# Hf4Ni7Ge6 (Im-3m): setting the formation energy by share of Hf replaced by Zr

This entry tracks a search over share of Hf replaced by Zr for Hf4Ni7Ge6 (Im-3m). The target is a formation energy of −0.54 eV/atom within 0.01 eV/atom, and each run uses PBE in SIESTA. Available settings for the runs: 0, 25, 50, 75 and 100 %, and no others.

Starting point 25 % yields −0.56 eV/atom.

That is too low, and one run does not show which way to move, so a second run goes at 50 %. It gives −0.57 eV/atom.

The last step moved away from the target, so the search turns to 0 % on the opposite side, with −0.54 eV/atom.

Close enough to −0.54 eV/atom. Done after three runs.

All runs described above are listed below in the order they were made.

| share replaced (%) | formation energy (eV/atom) |
|---|---|
| 25 | −0.56 |
| 50 | −0.57 |
| 0 | −0.54 |